Which biaxial strain in its plane gives Si3H (single layer) the ionisation energy I wanted

To find the biaxial strain in its plane that brings the ionisation energy of Si3H (single layer) to 4.603 eV (within 0.010 eV), I ran a series of BLYP calculations in Quantum ESPRESSO 7.5. For this I'm restricted to runs at -2, -1, 0, +1 and +2 %.

At 0 % the first calculation gives 4.550 eV.

That falls short of the target. With only one run the direction is unknown, so I checked +1 %, which gives 4.609 eV.

This is close enough to 4.603 eV, so no further runs were needed.

An interpolation between the runs puts the exact value of 4.603 eV at about +0.90 %.